At which biaxial strain in the (001) plane does the volume per atom of SnO2 (rutile) come to 11.816 Å³, within 0.020 Å³? Calculations with PBEsol in GPAW are used to answer this. Only the settings -3, -2, -1 and 0 % were available for the runs.

With the setting at 0 %, the first result is 12.115 Å³. The value so far is too high. Since stretching a crystal usually gives it more volume, the next setting is −1 %, which gives 11.962 Å³.

According to a straight line through the two latest runs, the target should be met near −2.0 %. The nearest setting, −2 %, gives 11.814 Å³. The run at −2 % gives 11.814 Å³, which meets the target of 11.816 Å³, after three runs in all.